Picking one of the crystals that contain boron by its mean nearest-neighbour distance

The task: among 11 crystals that contain boron, find one whose mean nearest-neighbour distance is 2.1122 Å, within 0.0100 Å. We run MACE-MPA-0 in MACE for one crystal at a time. The table below gives the known mean atomic mass of each candidate.

```json
[
  {"candidate": "Lu2CoRu5B4 (Cmmm)", "mean atomic mass (u)": 79.79},
  {"candidate": "Al2BAs3 (P3m1)", "mean atomic mass (u)": 48.26},
  {"candidate": "Al2B3P3N2 (Cm)", "mean atomic mass (u)": 20.73},
  {"candidate": "ScVB4 (Pmmm)", "mean atomic mass (u)": 23.19},
  {"candidate": "Ta3B2C (Amm2)", "mean atomic mass (u)": 96.08},
  {"candidate": "CeYNi6B4 (P6/mmm)", "mean atomic mass (u)": 52.04},
  {"candidate": "MnFeB2 (Pmn2_1)", "mean atomic mass (u)": 33.10},
  {"candidate": "TaMoB4 (Pmmm)", "mean atomic mass (u)": 53.36},
  {"candidate": "FePdB (Ima2)", "mean atomic mass (u)": 57.69},
  {"candidate": "NiB (Pnma)", "mean atomic mass (u)": 34.75},
  {"candidate": "B2PN (P4/mmm)", "mean atomic mass (u)": 16.65}
]
```

Earlier results for crystals that contain boron link the two properties: a higher mean atomic mass mostly comes with a larger mean nearest-neighbour distance. This holds for crystals that contain boron, and we use it to guide the choice.

We start with NiB. The result is 1.9338 Å.

That is too low. So next we pick a crystal with a higher mean atomic mass: TaMoB4, at 53.36 u. It gives 1.9865 Å.

The result is too low. We move to a higher mean atomic mass and take Lu2CoRu5B4 (79.79 u). It gives 2.2853 Å.

Using a straight line through the last two results, we aim for a mean atomic mass near 64.48 u. The best match left is FePdB, at 57.69 u. It gives 2.2069 Å.

After four runs, the search stops here without a match. The results so far, read together with the rule that guided the search, put the wanted mean atomic mass between 53.36 u and 57.69 u. None of the untried candidates falls in that range. The closest result was for FePdB, at 2.2069 Å.